Target: a bulk modulus of 41.9 GPa, within 2.0 GPa, for one of 12 crystals of space group Pm that contain sulfur. Calculations are done one at a time with MACE-MPA-0 in MACE. From previous calculations, the mean nearest-neighbour distance of each candidate is listed below.

```
candidate     mean nearest-neighbour distance (Å)
Na10In2Se7S                                2.7510
Sn2Pb2Te2SeS                               3.0090
K2Y2S3O                                    2.6649
Fe2TeSeS2                                  2.3043
Cd8Te3Se2S3                                2.6658
Ca4Se3SO12                                 1.8256
Ca4SeS3O12                                 1.7526
Cd2SeSO8                                   1.6971
Re3MoSb2S4                                 2.4418
MgZn5TeSe3S2                               2.4444
Mg5ZnTeSe3S2                               2.5187
Mg2ZnCdS4                                  2.4271
```

Earlier results for crystals of space group Pm that contain sulfur show that those with a larger mean nearest-neighbour distance mostly have a lower bulk modulus. This guides the choice. First candidate: Mg2ZnCdS4, with a bulk modulus of 56.5 GPa. To bring the value down, Na10In2Se7S is chosen (mean nearest-neighbour distance 2.7510 Å, larger). Result: 21.3 GPa. By a straight-line estimate the target lies at a mean nearest-neighbour distance of about 2.5614 Å. Next is Mg5ZnTeSe3S2 (2.5187 Å), the closest left: 47.4 GPa. Drawing a straight line through the two latest points gives a mean nearest-neighbour distance of roughly 2.5677 Å. K2Y2S3O, with 2.6649 Å, is nearest and yields 41.5 GPa. Close enough to 41.9 GPa, so this crystal is the answer. Stopped after four runs.